The search covers 14 crystals that contain zinc. For each candidate, CP2K 2026.2 calculates the formation energy with PBE+D3(BJ). The target is -0.4480 eV/atom, with a tolerance of 0.0600 eV/atom.

Earlier calculations provide the starting data. The table lists the mean nearest-neighbour distance for each candidate.

| candidate | mean nearest-neighbour distance (Å) |
|---|---|
| ZnCu2GeTe4 (I-42m) | 2.5820 |
| Zn3Cd3HgSe7 (R3m) | 2.5272 |
| Zn6SeSO4 (P-3m1) | 2.2566 |
| ZnPb3S4 (R-3m) | 2.8202 |
| Zn3As2 (Pn-3m) | 2.5458 |
| K2Zn2O3 (P2_1/c) | 2.1514 |
| ZnO (wurtzite) | 1.9909 |
| SrZnAsI (Pmm2) | 2.7373 |
| ZnSiO3 (Cm) | 1.7464 |
| K4Zn3CdO6 (P1) | 2.1750 |
| Zn4Te3Se (P-43m) | 2.5592 |
| K2ZnCdO3 (P2_1) | 2.2008 |
| ZnSnAs2 (R3m) | 2.5137 |
| MgZn5O6 (P3m1) | 1.9921 |

Earlier results for crystals that contain zinc show that those with a larger mean nearest-neighbour distance mostly have a higher formation energy. This guides the choice of candidates.

Candidate one is K2Zn2O3. It yields -1.4338 eV/atom. The target is higher than this result. The next choice is Zn4Te3Se, whose mean nearest-neighbour distance is larger, at 2.5592 Å. It gives -0.4418 eV/atom. This is the crystal the search was looking for. It was found after two runs.